## Picking a crystal by its substitution energy from tin-doped crystals

Which of 9 tin-doped crystals has a substitution energy of 0.917 eV, within 0.030 eV? I calculate the substitution energy with PET-OMat-S in UPET, one candidate at a time.

Earlier calculations give the change in volume per atom for each candidate, as listed here.

| candidate | crystal structure | defect | change in volume (%) |
|---|---|---|---|
| Al3Sb2P | Imm2 | Sn-doped, cell of 30 atoms | 1.67 |
| ZrSi2Ge3N8 | Imm2 | Sn-doped, cell of 28 atoms | 2.54 |
| MnGa2S4 | I-4 | Sn-doped, cell of 35 atoms | 1.39 |
| Zn3Al5 | P2/m | Sn-doped, cell of 32 atoms | 2.83 |
| Al5InSb6 | Pm | Sn-doped, cell of 24 atoms | 0.17 |
| AlInS3 | R32 | Sn-doped, cell of 30 atoms | 0.58 |
| LiAlS2 | R3m | Sn-doped, cell of 28 atoms | 3.67 |
| Al3In5As4P4 | Cm | Sn-doped, cell of 32 atoms | 0.24 |
| Ti2SbP | P6_3/mmc | Sn-doped, cell of 32 atoms | -0.01 |

To pick candidates, I rely on what earlier results show for tin-doped crystals: those with a larger change in volume per atom mostly have a higher substitution energy.

The first candidate is Sn-doped Al5InSb6, and its substitution energy comes out as 0.843 eV. Too low. The next candidate should have a larger change in volume per atom, so I pick Sn-doped Al3In5As4P4 (0.24 %), which gives 0.478 eV. The rule of thumb fails for Sn-doped Al3In5As4P4, whose result moved away from the target. Clearly change in volume per atom does not decide everything. I continue. I need a higher value, so I go to a crystal with a larger change in volume per atom. For Sn-doped Al3Sb2P, with 1.67 %, I get 0.925 eV. That fits 0.917 eV within the tolerance, and the search ends after three runs.